The question was what strain along [0001] under uniaxial stress brings the Fermi velocity of ZrN (NiAs type) to 4.88 ×10⁵ m/s, give or take 0.01 ×10⁵ m/s. I searched for the answer with r2SCAN in VASP 6.6.1. Of all the settings, only -1, -0.5, 0, +0.5 and +1 % are open to me for runs.

I started at +1 % and got 4.92 ×10⁵ m/s. The value from my first run was too high, and that run had used the last setting available in that direction. That left one side only, so I tried 0 % and got 4.88 ×10⁵ m/s. This meets the target of 4.88 ×10⁵ m/s within the tolerance, and I ended the search after two runs.